# Crystal selection by elastic constant C44 among crystals that contain bismuth

The question is which of 16 crystals that contain bismuth has an elastic constant C44 equal to 81.0 GPa to within 3.0 GPa. Candidates are calculated one after another with PET-OMat-S, using UPET.

The candidates and their volume per atom, as obtained in earlier calculations:

\begin{tabular}{lrr}
\hline
candidate & structure & volume per atom (Å³) \\
\hline
Al3BiSb2 & I-4m2 & 31.28 \\
LaAl2BiO6 & P4/mmm & 10.96 \\
GaInBiP & R3m & 29.77 \\
MgCuBiBr & P4/mmm & 24.63 \\
LiBiS2 & R-3m & 21.72 \\
LiCdBi & P4/nmm & 24.14 \\
ScAl2BiO6 & R3 & 10.70 \\
TbBi & rock salt & 32.09 \\
Zr6GeBi2 & P-62m & 22.89 \\
Sr2SnBiP2 & P4mm & 30.19 \\
NiAuSnBi & P3m1 & 21.63 \\
Na3Bi & Fm-3m & 28.67 \\
K3Na3Bi2 & P-6m2 & 39.61 \\
K2Mg2BiSb & P4mm & 33.68 \\
CeMgBiSb & P4/nmm & 28.32 \\
VSi2BiO8 & I-4m2 & 11.37 \\
\hline
\end{tabular}

Selection rule, valid for crystals that contain bismuth: a larger volume per atom mostly indicates a lower elastic constant C44, according to earlier results.

Candidate 1: Sr2SnBiP2. Calculated elastic constant C44: 12.3 GPa.

Since the value falls short of the target, the search moves to a smaller volume per atom. VSi2BiO8, at 11.37 Å³, gives 81.8 GPa.

This crystal is the one sought, and the search ends.